# Searching crystals of space group Pm-3m for a crystal with the electronic permittivity I need

The search covers 12 crystals of space group Pm-3m, looking for an electronic permittivity of 2.383 within 0.080, and each candidate is calculated individually with PBEsol in Quantum ESPRESSO 7.5.

Earlier calculations already give the band gap for every candidate, as listed here:

| candidate | band gap (eV) |
|---|---|
| CsRb3F4 | 5.2 |
| K3AgCl4 | 1.8 |
| K4HBr3 | 3.3 |
| Cs3LiF4 | 4.3 |
| Li4HI3 | 3.3 |
| K4HCl3 | 3.8 |
| Rb4BrCl3 | 4.7 |
| Na4IBr3 | 3.9 |
| RbNa3Br4 | 3.7 |
| Mg3H3N | 3.1 |
| NaLi3Br4 | 4.6 |
| K4HF3 | 4.1 |

In earlier results for crystals of space group Pm-3m, those with a larger band gap have mostly had a lower electronic permittivity, and this guides the choice here.

For the first candidate, Li4HI3, the calculated electronic permittivity is 4.301. As the result lies above the target, the search continues with CsRb3F4, where the band gap is larger at 5.2 eV, and obtains 2.217. The last two results, joined by a straight line, suggest a band gap of about 5.0 eV. That makes Rb4BrCl3 the next choice, with 4.7 eV, and it returns 2.439. That matches the target of 2.383, and the search ends after three runs.